The task: find the pressure at which Ca (fcc) has a density of 1.727 g/cm³, give or take 0.008 g/cm³. Calculations with PBEsol, run in the unnamed plane-wave code, will answer it. You cannot pick any value you like here. Runs are possible at 0, 0.5, 1 and 2 GPa, and at no other settings.

To begin, a run at 0 GPa yields 1.641 g/cm³. So far the value is too low. Since pressure raises the density, the next setting should lie on the side this points to, so we try 1 GPa. It gives 1.727 g/cm³. That is within the tolerance of the target, so the search is finished.